**Pressure required for a target lattice parameter a in TaNbCo5Ru (Pmm2)**

At which pressure does the lattice parameter a of TaNbCo5Ru (Pmm2) reach 3.599 Å, within 0.002 Å? Calculations with PET-MAD-S 1.6 in UPET answer this. The available settings are limited to 0, 2.5, 5 and 7.5 GPa.

Starting at 0 GPa gives a value of 3.636 Å. So far the value was too high. The next setting, 2.5 GPa, lies on the side indicated by the fact that pressure usually shortens the lattice parameters. Its result was 3.623 Å. By a straight line through the two latest values, the target lies at about 7.1 GPa. At 7.5 GPa, the nearest setting, the result is 3.599 Å. This lies within the tolerance of the target, so the search ends.